## The mean nearest-neighbour distance of AlBPN (P3m1) as a function of biaxial strain in the (0001) plane

The aim is to find the biaxial strain in the (0001) plane at which the mean nearest-neighbour distance of AlBPN (P3m1) reaches 1.7618 Å, within 0.0010 Å. This is determined by a series of PBE calculations in VASP 6.6.1. Within this study, a crystal can be evaluated at -3, -2, -1 and 0 % only.

The search begins at 0 %, where the result is 1.7768 Å.

So far the value is too high. It is known that stretching a crystal usually moves its atoms apart. The search therefore moves to −2 %, and the result is 1.7613 Å.

The target of 1.7618 Å is thereby met within the tolerance, and the search stops here.

Interpolating between the calculated points, the setting for exactly 1.7618 Å is estimated at about −1.94 %.